Target: a density of 3.899 g/cm³ ± 0.040 g/cm³ for Rb2PdC2 (P-3m1). Parameter varied: share of Rb replaced by Cs. Method: PET-OMAD-S, UPET. The protocol allows calculations at 0, 25, 50, 75 and 100 % and at no intermediate or further settings.

An initial run at 25 % returns 4.090 g/cm³. Above target, direction unknown. Second run at 75 %: 4.479 g/cm³. Estimate (straight line through the last two runs): about 0 %. Next run at 0 %, nearest available. Result: 3.884 g/cm³. This meets the target of 3.899 g/cm³ within the tolerance, and the search stops here.

All calculations performed are summarised in the following table, in chronological order.

```json
[
  {"share replaced (%)": 25, "density (g/cm³)": 4.090},
  {"share replaced (%)": 75, "density (g/cm³)": 4.479},
  {"share replaced (%)": 0, "density (g/cm³)": 3.884}
]
```